Finding the strain along [1-100] under uniaxial stress that gives CuRhO2 (R-3m) a chosen volume per atom

The aim here is to find the strain along [1-100] under uniaxial stress that gives CuRhO2 (R-3m) a volume per atom of 11.544 Å³, within 0.007 Å³. All runs use PET-OMAD-S, in UPET. Runs are available only at -1.6, -0.8, 0, +0.8 and +1.6 %.

At +1.6 %, the first run gives 11.575 Å³. So far the value is too high. It is known that stretching a crystal usually gives it more volume. The search therefore moves to +0.8 %, which gives 11.541 Å³. This lies close enough to the target of 11.544 Å³. The search stops after two runs. Interpolating between the runs gives about +0.871 % for exactly 11.544 Å³.